At which pressure does ScAl2 (cubic Laves) have a lattice parameter a of 7.452 Å? Tolerance 0.010 Å. Runs use PBEsol in GPAW. Settings are limited to 0, 3, 6 and 9 GPa. Other values cannot be run.

Initial setting 0 GPa. Got 7.530 Å. 3 GPa is next, because pressure usually shortens the lattice parameters and the value so far is too high. It gives 7.454 Å. This meets the target of 7.452 Å. Done after two runs.